Screening bismuth-doped crystals for a chosen change in volume per atom

Among 14 bismuth-doped crystals, one with a change in volume per atom of 3.788 % is sought. The tolerance is 0.200 %. Candidates are calculated one after another with PBEsol in VASP. Previous calculations provide the distance to the site's neighbours of all candidates. The table below lists them.

| candidate | crystal structure | defect | mean distance to neighbours (Å) |
|---|---|---|---|
| TaSiC2 | P3m1 | Bi-doped, cell of 36 atoms | 2.35 |
| MgMnTeSe | Cm | Bi-doped, cell of 32 atoms | 2.96 |
| Zn2TeSe | R3m | Bi-doped, cell of 28 atoms | 2.64 |
| KAlGeO4 | P31c | Bi-doped, cell of 42 atoms | 2.08 |
| Co3Sn2S2 | R-3m | Bi-doped, cell of 28 atoms | 2.75 |
| ZnS | wurtzite | Bi-doped, cell of 36 atoms | 2.72 |
| ZnHg3Te4 | P-43m | Bi-doped, cell of 32 atoms | 2.76 |
| HgTe | zinc blende | Bi-doped, cell of 32 atoms | 3.03 |
| ZrTiO4 | P2/c | Bi-doped, cell of 24 atoms | 2.33 |
| Si3N4 | P6_3/m | Bi-doped, cell of 28 atoms | 2.12 |
| CdPbTe2 | R-3m | Bi-doped, cell of 28 atoms | 3.10 |
| Li2Mg3As2Se | P4/mmm | Bi-doped, cell of 32 atoms | 2.80 |
| Sn2TiO4 | P4_2/mbc | Bi-doped, cell of 28 atoms | 2.29 |
| Sn2TeS3 | R-3m | Bi-doped, cell of 24 atoms | 3.09 |

Within bismuth-doped crystals, the change in volume per atom is mostly smaller where the distance to the site's neighbours is larger. This rule from earlier results directs the search. A first calculation for Bi-doped Sn2TeS3 yields a change in volume per atom of -0.949 %. The value is below the target. The next candidate should have a smaller distance to the site's neighbours. Bi-doped Sn2TiO4 has 2.29 Å, and it gives 5.740 %. A linear estimate from the last two results gives a distance to the site's neighbours of about 2.52 Å. The closest remaining candidate is Bi-doped Zn2TeSe, with 2.64 Å. Its result is 1.867 %. A linear estimate gives about 2.47 Å for the distance to the site's neighbours. Among the remaining crystals, Bi-doped TaSiC2 at 2.35 Å is nearest. It gives 3.297 %. A straight line through the last two results puts the target at a distance to the site's neighbours of about 2.25 Å. Among the remaining candidates, Bi-doped ZrTiO4 comes nearest, at 2.33 Å. It gives 3.882 %. The target of 3.788 % is reached within the tolerance. This crystal is the answer, found after five runs.